Our goal is a crystal with a substitution energy of 4.1 eV, allowing 0.2 eV either way. There are 8 chlorine-doped crystals to choose from, and each calculation, done with PBE in Quantum ESPRESSO, covers one of them.

From earlier calculations we already know the distance to the site's neighbours of every candidate:

| candidate | crystal structure | defect | mean distance to neighbours (Å) |
|---|---|---|---|
| ZrCd2O4 | spinel | Cl-doped, cell of 28 atoms | 2.718 |
| CaF2 | fluorite | Cl-doped, cell of 24 atoms | 2.585 |
| TiN | rock salt | Cl-doped, cell of 32 atoms | 2.395 |
| CdTe | zinc blende | Cl-doped, cell of 32 atoms | 2.921 |
| MgZnO2 | P-6m2 | Cl-doped, cell of 32 atoms | 2.373 |
| SnS2 | Fd-3m | Cl-doped, cell of 24 atoms | 2.811 |
| YB2 | P6/mmm | Cl-doped, −1% biaxial strain in the (0001) plane, cell of 24 atoms | 2.403 |
| La2O3 | P-3m1 | Cl-doped, cell of 30 atoms | 2.765 |

To choose the next candidate, we use a trend from earlier results for chlorine-doped crystals: where the distance to the site's neighbours is larger, the substitution energy is mostly lower.

The first candidate is Cl-doped CaF2. Its substitution energy comes out as 3.5 eV. This is too low, so a crystal with a smaller distance to the site's neighbours is chosen next: Cl-doped YB2, with a distance to the site's neighbours of 2.403 Å. It gives 1.1 eV. Contrary to what we expected, Cl-doped YB2 is further from the target. Clearly, more than the distance to the site's neighbours matters. Being below the target, the result points to a smaller distance to the site's neighbours. For Cl-doped MgZnO2 (distance to the site's neighbours 2.373 Å), the calculation gave 4.1 eV. This crystal fits the target, and the search is done.